## Tuning the mean nearest-neighbour distance of Mg10GeBi (C2) by biaxial strain in the (001) plane

The target is a mean nearest-neighbour distance of 3.0588 Å for Mg10GeBi (C2), with a tolerance of 0.0010 Å. The biaxial strain in the (001) plane is varied between runs, each calculated with MACE-MPA-0 in MACE. At settings other than 0, +0.8, +1.6 and +2.4 %, no runs could be done.

The first run, at 0 %, gives 3.0887 Å.

Since the search began at an end of the range and the result there is too high, only one side of the range is left to examine. The calculation at +1.6 % gives 3.0722 Å.

A straight line through the last two runs reaches the target at about +2.90 %. The nearest available setting is +2.4 %, which gives 3.0591 Å.

Since this value satisfies the tolerance, the search terminates after three runs.